Out of 12 crystals that contain indium, I want one whose minimum direct gap comes to 1.18 eV within 0.04 eV. The calculations use GLLB-SC in GPAW 26.7.0, and I do them for one candidate at a time. All structures used here had already been relaxed with r2SCAN+D3(BJ).

The table below gives the known mean atomic mass of each candidate.

| candidate | structure | mean atomic mass (u) |
|---|---|---|
| InS | R3m | 73.44 |
| Ga4In2SeS5 | Cm | 62.32 |
| InTeI | P2_1/c | 123.11 |
| Ga6In2Te3Se5 | P3m1 | 89.10 |
| GaInSe2 | P3m1 | 85.62 |
| InSbTe2Se | R3m | 114.15 |
| GaInSe2 | P-6m2 | 85.62 |
| GaIn3Se4 | P3m1 | 91.26 |
| In2SeS | Cm | 85.17 |
| Ga3InSe3S | P3m1 | 74.12 |
| Ga3In3Se4S2 | Cm | 77.80 |
| GaIn5Se4S2 | Cm | 85.32 |

Earlier results for crystals that contain indium show that those with a higher mean atomic mass mostly have a smaller minimum direct gap. This relation guides the choice among the candidates. For InSbTe2Se, the first candidate, I get 0.57 eV. The value lies below the target, which points to a lower mean atomic mass. The next candidate is GaIn3Se4, with 91.26 u, and it yields 0.97 eV. A linear estimate from the last two results points to a mean atomic mass near 79.24 u. The closest remaining crystal is Ga3In3Se4S2, at 77.80 u, which gives 1.56 eV. Since the result is above the target, I picked a crystal with a higher mean atomic mass: GaInSe2 (P3m1), at 85.62 u. It gives 1.17 eV. That is within tolerance of the target, so this is the crystal the search was for.